The question is which pressure gives Li2AgSn (F-43m) a lattice parameter a of 6.04 Å, to within 0.02 Å. I answered it with PBEsol calculations in VASP. Runs are only available at 0, 5, 10 and 20 GPa.

The first run, at 0 GPa, gives 6.48 Å. Since pressure usually shortens the lattice parameters and the value so far is too high, 10 GPa is the next setting to try. It gives 6.20 Å. A linear estimate from the last two runs points to about 15.7 GPa, so I ran the nearest setting, 20 GPa: 6.03 Å. Close enough to 6.04 Å, so that ends the search after three runs.

All runs, in the order they were made:

```
pressure (GPa)  a (Å)
0                6.48
10               6.20
20               6.03
```